Which of 10 films with (001) faces that contain nitrogen has a band gap of 1.01 eV, within 0.09 eV? We calculate the band gap for one candidate at a time. Each run uses r2SCAN in VASP 6.6.1.

Earlier calculations give the mean nearest-neighbour distance of every candidate. These values are listed below.

| candidate | crystal structure | film | mean nearest-neighbour distance (Å) |
|---|---|---|---|
| SiN2(001) | Pa-3 | 11.1 Å | 1.604 |
| TaNO(001) | P2_1/c | 5.2 Å | 1.917 |
| InN(001) | rock salt | 9.3 Å | 2.316 |
| AlGaInN3(001) | P2_1 | 9.8 Å | 1.899 |
| Ti2NbN3(001) | I4/mmm | 19.2 Å | 2.101 |
| Ti2N(001) | rutile | 4.5 Å | 1.959 |
| Ti3CN2(001) | I4/mmm | 6.4 Å | 2.082 |
| Zr2N(001) | rutile | 8.2 Å | 2.171 |
| Hf2N2O(001) | C2/c | 9.6 Å | 2.026 |
| YSc4N5(001) | I4/m | 4.6 Å | 2.150 |

For films with (001) faces that contain nitrogen, earlier results link two properties. A larger mean nearest-neighbour distance mostly comes with a smaller band gap. We pick candidates with this in mind.

TaNO(001) is calculated first. Its band gap is 2.16 eV.

We are above the target. Next is Ti3CN2(001), with a larger mean nearest-neighbour distance of 2.082 Å. Its result is 0.00 eV.

The last two results give a linear estimate. The target should lie at a mean nearest-neighbour distance of about 2.005 Å. Among those left, Hf2N2O(001) is closest at 2.026 Å. It yields 0.96 eV.

The value agrees with 1.01 eV within the tolerance. So this crystal is the one we wanted.